The question is which strain along [001] under uniaxial stress gives NbP (I4_1md) a volume per atom of 15.356 Å³, to within 0.010 Å³. I answered it with LDA calculations in VASP. Runs are only available at -2, -1, 0, +1 and +2 %.

Starting at 0 %: 15.513 Å³. Stretching a crystal usually gives it more volume. With the current value too high, that points to -1 %, and the run there gives 15.436 Å³. A straight line through the last two runs reaches the target at about -2.0 %. The nearest available setting is -2 %, which gives 15.362 Å³. That is within the tolerance, so the search stops here.